For Li2HfO3 (C2/m), the biaxial strain in the (001) plane giving a density of 6.371 g/cm³ within 0.020 g/cm³ is located by calculations with LDA in VASP 6.6.1. Runs can be performed at 0, +1, +2 and +3 %, and at no other setting.

The first run, at 0 %, gives 6.580 g/cm³. It is known that stretching a crystal usually lowers its density. As the value was too high, the search moved to +1 %, and the result was 6.473 g/cm³. A straight line through the last two runs reaches the target at about +2.0 %. The nearest available setting is +2 %, which gives 6.367 g/cm³. The deviation from the target is within the tolerance. The search therefore ends.